For BaCaTi2O6 (Fm-3m), we look for the biaxial strain in the (111) plane that brings the strain normal to the plane to 0.477 %, to within 0.100 %, using SevenNet-0 calculations in SevenNet 0.13.0. For this, the options are -1.5, -0.75, +0.75 and +1.5 %, with nothing outside that list.

We start at -1.5 %, which gives 1.020 %.

So far the result is too high, and a crystal that is stretched in a plane usually gets thinner across it. That points to -0.75 %, and the run there gives 0.501 %.

This is close enough to 0.477 %, and the search ends.